Finding the biaxial strain in the (11-20) plane at which CaMg2BiP (P3m1) reaches a target band gap

The question addressed here is which biaxial strain in the (11-20) plane brings the band gap of CaMg2BiP (P3m1) to 0.595 eV, to within 0.020 eV, and it is answered by a series of PBEsol calculations with VASP 6.6.1. Within the present set of calculations, the setting can take only the values 0, +1.2, +2.4 and +3.6 %, and values in between are not accessible.

The first run, at +2.4 %, gives 0.335 eV. Because the value is too low and the direction of the change is not yet known, a second calculation is carried out at +1.2 %, giving 0.486 eV. Drawing a straight line through the two most recent results, we estimate that the target is reached near +0.3 %. We therefore run at 0 %, the closest available setting, and obtain 0.598 eV. With this value inside the tolerance, the search is complete after three runs.